Which of 14 crystals that contain sulfur has a minimum direct gap of 4.2 eV, within 0.1 eV? We calculate the minimum direct gap one candidate at a time with G0W0@PBE in VASP 6.6.1. The geometries come from an earlier relaxation with PBE+D3(BJ).

The following table gives the known mean atomic mass of each candidate.

```
candidate,structure,mean atomic mass (u)
Mo2SeS3,P2_1/m,61.18
CdS,zinc blende,72.23
SiS2,I-42d,30.74
SnS2,I-42d,60.94
PtSnSe2S2,Pm,89.31
ZrSnSe2S2,P3m1,72.00
Al4SeS3,P3m1,35.38
HgPbS2,R3m,117.98
GaIn3S4,P3m1,67.80
Mo2TeSe2S,P3m1,84.92
GaInSeS,P-6m2,73.89
GeS2,I-42d,45.58
Sn3Se4S2,R3,81.79
Hf3SeS5,P3m1,86.08
```

For crystals that contain sulfur, earlier calculations suggest that the mean atomic mass and the minimum direct gap tend to move in opposite directions: a higher mean atomic mass mostly means a smaller minimum direct gap. That guides which candidate to try. Our first calculation is for ZrSnSe2S2 and gives 1.9 eV. Too low a value calls for a lower mean atomic mass. The candidate Al4SeS3, with 35.38 u, is calculated next and gives 3.3 eV. Below the target. SiS2 has a lower mean atomic mass, 30.74 u, and gives 4.2 eV. This crystal meets the requirement, which finishes the search after three runs.